# Searching crystals of space group C2/m for a chosen minimum direct gap

We look for a crystal among 13 crystals of space group C2/m with a minimum direct gap of 3.59 eV, to within 0.20 eV. Each candidate is calculated separately, using G0W0@PBE in VASP 6.6.1. We did not relax the structures with the same method: that step was done with PBEsol. The following table gives the known mean atomic mass of each candidate.

```json
[
  {"candidate": "Ga2O3", "mean atomic mass (u)": 37.49},
  {"candidate": "SiGe3", "mean atomic mass (u)": 61.49},
  {"candidate": "TiO2", "mean atomic mass (u)": 26.62},
  {"candidate": "Nb2O5", "mean atomic mass (u)": 37.97},
  {"candidate": "NaN3", "mean atomic mass (u)": 16.25},
  {"candidate": "AlGaCu2O4", "mean atomic mass (u)": 35.97},
  {"candidate": "GaInN2", "mean atomic mass (u)": 53.14},
  {"candidate": "ScAlN2", "mean atomic mass (u)": 24.99},
  {"candidate": "HfSi3O8", "mean atomic mass (u)": 32.56},
  {"candidate": "In2Ge2O7", "mean atomic mass (u)": 44.26},
  {"candidate": "ScAl5N6", "mean atomic mass (u)": 21.99},
  {"candidate": "Mg3ZnO4", "mean atomic mass (u)": 25.29},
  {"candidate": "CaMg2Hg3O6", "mean atomic mass (u)": 65.54}
]
```

The search is guided by a trend seen in earlier results for crystals of space group C2/m. Those with a higher mean atomic mass mostly have a smaller minimum direct gap.

1. First up is ScAl5N6, with a result of 4.92 eV.
2. Too high, so we choose a higher mean atomic mass. The next candidate is HfSi3O8 (32.56 u), which gives 5.64 eV.
3. The result for HfSi3O8 moved away from the target, against the rule of thumb, so the mean atomic mass is not all that counts. The search goes on. Since the value is too high, we pick GaInN2, whose mean atomic mass is higher at 53.14 u. The calculation gives 1.13 eV.
4. Fitting a straight line to the last two results places the target at a mean atomic mass of about 41.91 u. In2Ge2O7, at 44.26 u, is the closest of those left, and its result is 3.66 eV.

Since this matches 3.59 eV within the tolerance, the search ends with this crystal.